Task: find the pressure that brings the volume per atom of TiSi2O6 (C2) to 12.219 Å³. The result may deviate by 0.200 Å³. We compute with PBE in CP2K. The search is limited to the settings 0, 2.5, 5, 7.5 and 10 GPa.

At 0 GPa, the first run yields 14.923 Å³.

The value so far is too high. We know that pressure lowers the volume per atom. The next setting is therefore 2.5 GPa. It gives 13.579 Å³.

The linear estimate from the last two runs is about 5.0 GPa. We run the nearest setting, 5 GPa. The result is 12.752 Å³.

From the last two runs, a straight line gives about 6.6 GPa. We take 7.5 GPa, the nearest setting. It returns 12.137 Å³.

This is close enough. The search is complete after four runs.